Here is the question. Which of these 12 crystals that contain lead has a maximum zone-centre phonon frequency without LO shift of 218 cm⁻¹, within 30 cm⁻¹? We calculate the maximum zone-centre phonon frequency without LO shift one candidate at a time, with PBE in the unnamed code.

We start from what earlier calculations give us. That is the bulk modulus of every candidate, listed below.

| candidate | structure | bulk modulus (GPa) |
|---|---|---|
| Si14GePb | P-42m | 79.19 |
| Sn2PbTe2Se | P3m1 | 31.29 |
| PbF2 | fluorite | 66.55 |
| PbS | rock salt | 53.07 |
| ZrTi2Pb3O9 | Cmm2 | 58.89 |
| SnPb3Te3Se | P4/mmm | 40.41 |
| SnPb2Te2Se | P-3m1 | 41.68 |
| Si4PbC5 | R3m | 176.60 |
| TaNbAl2Pb4O12 | I4/mmm | 171.81 |
| Ba2ZrPbO6 | P4/mmm | 125.68 |
| PbZrO3 | cubic perovskite | 155.90 |
| CdPb2Te2Se | P-3m1 | 43.91 |

We can lean on earlier results for crystals that contain lead. In those, the maximum zone-centre phonon frequency without LO shift is mostly higher where the bulk modulus is higher. So we pick candidates with that in mind.

Take PbZrO3 first. It gives 516 cm⁻¹. Too high. We move to Ba2ZrPbO6, whose bulk modulus is lower at 125.68 GPa. That gives 653 cm⁻¹. That is a step back. Ba2ZrPbO6 moved away from the target, against the trend. So the bulk modulus alone does not decide it. A lower bulk modulus should bring the value down, so we try PbS (53.07 GPa) and find 43 cm⁻¹. The last two results define a straight line. That line reaches the target near a bulk modulus of 73.90 GPa. So we take Si14GePb, at 79.19 GPa, and get 477 cm⁻¹. Use the last two results for a linear estimate. It gives a bulk modulus near 63.60 GPa. The best match left is PbF2, at 66.55 GPa, which gives 236 cm⁻¹. This is close enough to 218 cm⁻¹. So this crystal is the one we wanted.